The target was a formation energy of -0.51 eV/atom, within 0.10 eV/atom, among 12 crystals of space group P4/mmm. Calculations used PBE in GPAW 26.7.0, one candidate at a time.

Values of mean nearest-neighbour distance for all candidates were available from earlier calculations and are tabulated below.

```
candidate	mean nearest-neighbour distance (Å)
MgGa6Pd	2.644
TiRu2W	2.653
Hf3TiO8	2.174
Zn4Bi2S	2.781
TiNiSi2	2.603
AlInNi2	2.626
SrCoO2	2.107
Cs5ICl4	3.570
ZrHfN2	2.282
Cd2TeS	2.915
Ba2Hf3PbO9	2.269
ZrMoN2	2.225
```

Among crystals of space group P4/mmm, a larger mean nearest-neighbour distance had mostly gone with a higher formation energy in earlier results. The search used this as a guide, within crystals of space group P4/mmm only.

The first calculation, for Cd2TeS, returned -0.31 eV/atom. Too high. A smaller mean nearest-neighbour distance was sought, and Zn4Bi2S, at 2.781 Å, gave 0.21 eV/atom. For Zn4Bi2S, the value went the wrong way despite the rule of thumb. The mean nearest-neighbour distance alone did not decide the outcome, and the search went on. Since the value exceeded the target, TiNiSi2 was chosen for its smaller mean nearest-neighbour distance of 2.603 Å. Its result was -0.50 eV/atom. With this result inside the tolerance, the crystal was identified and no further candidates were examined. The search used three runs.